The search varies the strain along [0001] under uniaxial stress until the volume per atom of Zr6CN3 (R3) matches 14.89 Å³ within 0.01 Å³, using r2SCAN in VASP. Only the settings 0, +0.75, +1.5 and +2.25 % are available for this search.

The search begins at 0 %, which yields 14.72 Å³.

So far the result is too low, and stretching a crystal usually gives it more volume. The next run therefore uses +1.5 % and yields 14.83 Å³.

A linear estimate from the last two runs puts the target near +2.32 %. The run at +2.25 %, the closest setting available, gives 14.89 Å³.

This result is close enough to 14.89 Å³, and the search ends after three runs.